Tuning the band gap of Ga3AsP2 (Cc) by biaxial strain in the (001) plane

Task: find the biaxial strain in the (001) plane at which Ga3AsP2 (Cc) has a band gap of 1.171 eV (tolerance 0.020 eV). Calculations are run with PBEsol in VASP. Calculations can be carried out at -3, -2, -1 and 0 % and at no other settings.

A first run at 0 % gives 1.337 eV. Since the first run, at the outermost setting, came out too high, the search is confined to the settings on one side of it. The next run, at −1 %, gave 1.315 eV. Further in the same direction, at −2 %, a value of 1.184 eV is found. This is within the tolerance, and the search ends.